Which of 8 gallium-doped crystals that contain aluminium has a substitution energy of 0.199 eV, within 0.020 eV? We calculated the substitution energy with r2SCAN in the unnamed code, one candidate at a time.

We list below the distance to the site's neighbours of each candidate. The values come from earlier calculations.

\begin{tabular}{lrrr}
\hline
candidate & crystal structure & defect & mean distance to neighbours (Å) \\
\hline
Zn3Al2SnO8 & Cm & Ga-doped, cell of 28 atoms & 1.928 \\
TiV3Al2C2 & P3m1 & Ga-doped, cell of 32 atoms & 2.821 \\
AlFeCo2 & Heusler & Ga-doped, cell of 32 atoms & 2.455 \\
Al2Ru & Fddd & Ga-doped, cell of 48 atoms & 2.648 \\
TiAl4Mo & Amm2 & Ga-doped, cell of 36 atoms & 2.809 \\
MnAl12 & Im-3 & Ga-doped, cell of 26 atoms & 2.771 \\
Al2Ni12BiSb & Fmm2 & Ga-doped, cell of 32 atoms & 2.557 \\
Al6InSb7 & R3m & Ga-doped, cell of 56 atoms & 2.647 \\
\hline
\end{tabular}

For gallium-doped crystals that contain aluminium, earlier results show that the substitution energy is mostly lower where the distance to the site's neighbours is larger. The search made use of this.

The first calculation, for Ga-doped Al2Ni12BiSb, gives 0.519 eV. The value is too high. The next candidate, Ga-doped Al2Ru, has a larger distance to the site's neighbours of 2.648 Å and gives 0.461 eV. To lower the result, we chose Ga-doped MnAl12, whose distance to the site's neighbours is larger (2.771 Å). This gives 0.097 eV. The search ended without a match. From the results so far and the search rule, the wanted crystal should have a distance to the site's neighbours between 2.648 Å and 2.771 Å. None of the untried candidates lies in this range. The closest result was that of Ga-doped MnAl12, with 0.097 eV.